Worked exercise: searching crystals that contain tantalum for a given formation energy

There are 9 candidates, all of them crystals that contain tantalum. We want one with a formation energy of -0.70 eV/atom, accurate to 0.03 eV/atom. The calculations use PBE, run in GPAW. Earlier calculations give the mean nearest-neighbour distance of each candidate. The table below lists these values.

```
candidate	mean nearest-neighbour distance (Å)
Ta6AlSi (Pm-3)	2.6495
TaVSi2Ge2 (C2)	2.5655
TiTa5C6 (Pmmm)	2.2199
TaCu2 (cubic Laves)	2.5927
TaPd5 (F-43m)	2.7178
TaVTe4Se4 (P2)	2.7026
TaNbV3Mn (R3m)	2.6144
TiTaNbC3 (I4mm)	2.1809
Sr2TaInO6 (P4/mmm)	2.1657
```

We can use a trend found in earlier results for crystals that contain tantalum. In these crystals, the formation energy is mostly higher where the mean nearest-neighbour distance is larger. That guides our choice.

A first calculation for TaPd5 yields a formation energy of -0.09 eV/atom. Too high. Next comes TaVSi2Ge2, with a smaller mean nearest-neighbour distance of 2.5655 Å. It yields -0.25 eV/atom. The result exceeds the target. The next candidate should have a smaller mean nearest-neighbour distance. We take TiTa5C6, whose mean nearest-neighbour distance is 2.2199 Å, and obtain -0.72 eV/atom. The result agrees with the target -0.70 eV/atom within the tolerance. The search ends with this crystal after three runs.